The target is a heat capacity at 300 K of 24.19 J/(K·mol of atoms) for PbF2 (fluorite). A deviation of up to 0.06 J/(K·mol of atoms) is acceptable. We change the share of Pb replaced by Ba and calculate with PBEsol in VASP 6.6.1. Keep in mind that only a few settings are available. They are 0, 25, 50, 75 and 100 %.

Our starting point is 0 %. There the calculation gives 25.00 J/(K·mol of atoms).

The first run sat at one end of the range of settings, and its result came out too high. That leaves settings on one side only. The next run, at 25 %, gives 24.97 J/(K·mol of atoms).

The direction was correct, but the step was too small. So we try 50 %. The result is 24.78 J/(K·mol of atoms).

We moved in the right direction, but not far enough. The next run is further on, at 75 %. It gives 24.20 J/(K·mol of atoms).

This value lies within the tolerance. The search ends after four runs.